Finding a target lattice parameter b among crystals of space group C222_1 that contain oxygen

Among 8 crystals of space group C222_1 that contain oxygen, one is sought with a lattice parameter b of 9.891 Å, within 0.070 Å. Since each lattice parameter b must be calculated with r2SCAN in VASP, the candidates are taken one by one. The following table gives the known mean atomic mass of every candidate.

```
candidate  mean atomic mass (u)
SnO2                         50
CO2                          15
SnSiO4                       35
GeO2                         35
SiGeO4                       27
Na2HgSiO4                    42
Na2CdSiO4                    31
Na2ZnSiO4                    25
```

In earlier results for crystals of space group C222_1 that contain oxygen, the mean atomic mass and the lattice parameter b mostly rise together: a higher mean atomic mass goes with a larger lattice parameter b. This is used to select the next candidate.

1. The search opens with Na2HgSiO4. Its lattice parameter b is 8.361 Å.
2. Since the value lies below the target, SnO2 follows, with its higher mean atomic mass of 50 u. It yields 9.856 Å.

The result falls within the tolerance, and the search among the crystals stops here after two runs.